# Finding the biaxial strain in the (001) plane at which TiNbN2 (P4/mmm) reaches a target in-plane stress

For TiNbN2 (P4/mmm), we look for the biaxial strain in the (001) plane that brings the in-plane stress to -11.209 GPa, allowing a deviation of 1.000 GPa, and we do so by running mBEEF calculations in VASP. In answering this, we are restricted to the settings at which a run can be made, namely -1.6, -0.8, +0.8 and +1.6 %.

We begin at -0.8 %, where the calculation yields -5.506 GPa. We know that more stretching needs more tensile stress. With the current value too high, this points us toward -1.6 %, and the run there gives -11.723 GPa. That falls within the tolerance, so no further runs are needed, and the search is complete after two runs. If we interpolate between the runs, the value of exactly -11.209 GPa corresponds to about -1.534 %.